# Bulk modulus across crystals with the cubic perovskite structure: a targeted search

This experiment searches 13 crystals with the cubic perovskite structure for a bulk modulus of 192.12 GPa, with a tolerance of 7.00 GPa. The bulk modulus of each candidate is obtained separately with PET-OMat-S in UPET. Earlier calculations give the following values of mean nearest-neighbour distance for the candidates.

| candidate | mean nearest-neighbour distance (Å) |
|---|---|
| KVH3 | 2.1240 |
| RbSnBr3 | 3.1817 |
| YTiS3 | 2.5291 |
| RbCuF3 | 2.2409 |
| TiBiO3 | 2.1467 |
| CsSnF3 | 2.6002 |
| RbGeBr3 | 3.0206 |
| KTiH3 | 2.1704 |
| HfPbO3 | 2.2485 |
| RbPbBr3 | 3.2388 |
| NaTaO3 | 2.1546 |
| TiVO3 | 2.0881 |
| CsPbBr3 | 3.2518 |

For crystals with the cubic perovskite structure, previous results show that the bulk modulus is mostly lower where the mean nearest-neighbour distance is larger. The next candidate is chosen with this in mind. CsSnF3 is calculated first, giving a bulk modulus of 41.26 GPa. This is too low, so a crystal with a smaller mean nearest-neighbour distance is taken next: KVH3, with 2.1240 Å. It gives 47.56 GPa. Since the value lies below the target, TiVO3 is chosen for its smaller mean nearest-neighbour distance of 2.0881 Å. Its result is 186.15 GPa. That identifies the crystal in question, and the search stops here.